## Search over share of N replaced by P for a chosen volume per atom of LaN (rock salt)

Question: at which share of N replaced by P does the volume per atom of LaN (rock salt) reach 23.836 Å³, within 0.500 Å³? I answer it with PBE calculations in VASP 6.6.1. Runs are possible at 0, 25, 50, 75 and 100 % only, so I have to work with those points.

At 100 % the first run gives 27.672 Å³. My first run was at one end of the range of settings, and its value came out too high. That leaves only settings on one side, so I ran 50 % next. It gives 23.530 Å³. That is within the tolerance, so I stop here after two runs. By interpolation between runs, I put the exact crossing of 23.836 Å³ at about 53.7 %.